Tuning the volume per atom of Al2SbAs (R3m) through the biaxial strain in the (11-20) plane

Using Quantum ESPRESSO at the PBE level, I search for the biaxial strain in the (11-20) plane that brings the volume per atom of Al2SbAs (R3m) to 26.358 Å³, with a tolerance of 0.060 Å³. For this question I was limited to -1, 0, +1 and +2 %.

A first calculation at 0 % results in 26.765 Å³. At this point my result was too high. It is known that stretching a crystal usually gives it more volume, so the next setting I chose was -1 %, and it yielded 26.392 Å³. The result agrees with 26.358 Å³ within the tolerance, which concluded the search. In total I made two runs.